Band gap of BaSrTi2O6 (Imm2) as a function of strain along [100] under uniaxial stress

The question addressed here is at which strain along [100] under uniaxial stress the band gap of BaSrTi2O6 (Imm2) comes to 2.117 eV, allowing a deviation of 0.009 eV. Calculations with PBEsol, run in VASP 6.6.1, are used to answer it. Runs can be carried out at -1.2, 0, +1.2 and +2.4 % and at no other settings.

The initial run is made at -1.2 % and gives 1.935 eV. The search began at one end of the settings, where the result turned out too low. Only one direction was left open after that, and the following run, at +1.2 %, gave 2.045 eV.

Drawing a straight line through the two most recent results puts the target at about +2.8 %. The closest setting that can be used is +2.4 %, which gives 2.116 eV. The result falls within the tolerance around the target 2.117 eV, which ended the search after three runs.